# Tuning the effective hole mass of GaAlSb2 (Cm) by share of Sb replaced by P

The aim was to find the share of Sb replaced by P at which GaAlSb2 (Cm) attained an effective hole mass of 0.277 mₑ within 0.010 mₑ. Calculations were performed with PBEsol in VASP. Only the settings 0, 50, 75 and 100 % were available for the calculations.

The first run, at 50 %, gave 0.137 mₑ.

With the value below the target and only one run available, the direction was unknown. A second run at 0 % gave 0.079 mₑ.

The last step went in the wrong direction, so the next run was made on the other side, at 75 %. It gave 0.205 mₑ.

The last step went in the right direction but not far enough, so the next run was made further on, at 100 %. It gave 0.273 mₑ.

This value fell within the tolerance, so the search was concluded after four runs.